We wanted to find the biaxial strain in the (0001) plane at which MgGaInO4 (R3m) had a minimum direct gap of 2.30 eV, give or take 0.01 eV. For that we ran PBEsol in VASP 6.6.1. Only the settings -1.6, -0.8, 0, +0.8 and +1.6 % are admissible for the calculations.

We started at 0 % and got 2.20 eV. Since the result was too low and one run said nothing about the direction, the next run went at -1.6 %. It came out at 2.30 eV. With 2.30 eV at -1.6 %, the target was met. That took two runs in total.